**Volume per atom of CuBr (zinc blende) as a function of share of Br replaced by Cl**

Target: a volume per atom of 18.59 Å³ for CuBr (zinc blende), within 0.20 Å³. Setting varied: share of Br replaced by Cl. Method: PBEsol in VASP. Keep in mind that the calculations are available at 0, 25, 50, 75 and 100 % and at no other settings.

We start at 25 %. This gives 20.98 Å³. Since the value is too high and one run says nothing about direction, we add a run at 75 %, which yields 19.33 Å³. Drawing a straight line through the last two results, the target falls at about 97 %. The nearest setting we can use is 100 %. It gives 18.57 Å³. This falls inside the tolerance, so no further runs are needed. In total the search took three runs.